Among 8 crystals that contain palladium, which one has a density close to 13.90 g/cm³? We accept anything within 0.20 g/cm³. Each run is a SevenNet-0 calculation in SevenNet.

One thing is known in advance: the mean atomic mass. This table gives it for each candidate.

| candidate | mean atomic mass (u) |
|---|---|
| Ni3PdSiGe3 (Pm) | 66 |
| Fe2Ni2PdPt3 (Pmm2) | 115 |
| In2NiAuPd2 (P3m1) | 116 |
| TaPd (CsCl type) | 144 |
| CePd2Si2 (I4/mmm) | 82 |
| Pd2SiGe (Pmc2_1) | 78 |
| TiPd3 (Cu3Au type) | 92 |
| SmGa2Pd2 (I4/mmm) | 101 |

Earlier results give us a hint for crystals that contain palladium. Those with a higher mean atomic mass mostly have a higher density as well. We let this guide the choice. The search begins with SmGa2Pd2. Its density is 8.68 g/cm³. Below target. We go to TaPd, with its higher mean atomic mass of 144 u, and get 13.97 g/cm³. That is close enough to the target. This crystal is the one, and it took two runs to find.